Finding the biaxial strain in the (100) plane that gives Pt2Si (I4/mmm) a chosen volume per atom

The question is which biaxial strain in the (100) plane brings the volume per atom of Pt2Si (I4/mmm) to 15.60 Å³, within 0.02 Å³. Runs with HSE06 in the unnamed code are used to find it. The available runs cover the settings 0, +1.2, +2.4 and +3.6 %. No other setting can be run.

Starting at +3.6 %, the calculation returns 15.73 Å³.

The value obtained so far was too high. It is known that stretching a crystal usually gives it more volume. The next run therefore used +1.2 %, on the side this points to. It gave 15.49 Å³.

Following a straight line through the two latest results, the target should lie near +2.3 %. The run is made at +2.4 % and yields 15.59 Å³.

The result meets the target of 15.60 Å³ within the tolerance. No further run is needed, and the search ends after three runs.

For reference, the following table gathers the runs in their original order.

| strain (%) | volume per atom (Å³) |
|---|---|
| 3.6 | 15.73 |
| 1.2 | 15.49 |
| 2.4 | 15.59 |